This record asks which of 10 crystals of four elements has a Grüneisen parameter of 1.46, to within 0.04. The Grüneisen parameter is calculated for one candidate at a time with PET-OMAD-S in UPET 0.3.1.

The table below lists the formation energy of each candidate, taken from earlier calculations.

| candidate | structure | formation energy (eV/atom) |
|---|---|---|
| GeSnSeS | R3m | −0.35 |
| LiMgRhSn | F-43m | −0.56 |
| Cs2InAgCl6 | Fm-3m | −1.44 |
| Ti2TaC2N | P-3m1 | −1.25 |
| Li4ZnCd3As4 | P-43m | −0.47 |
| Li2GaInTe4 | I-4 | −0.58 |
| BaSrCd4As4 | C2/m | −0.62 |
| GaIn2AsP2 | I-4m2 | −0.24 |
| CdHgSeS | P3m1 | −0.38 |
| AlInCu2Te4 | I-4 | −0.24 |

Earlier work on crystals of four elements suggests that their formation energies and Grüneisen parameters mostly move in opposite directions, a higher formation energy going with a smaller Grüneisen parameter. That guided the selection here.

The search begins with CdHgSeS, whose Grüneisen parameter comes out at 0.49. To bring the value up, a candidate with a lower formation energy is needed. Ti2TaC2N, whose formation energy is −1.25 eV/atom, gives 1.64. To bring the value down, a candidate with a higher formation energy is needed. BaSrCd4As4, whose formation energy is −0.62 eV/atom, gives 1.48. The search ends with this crystal, whose result is within the tolerance.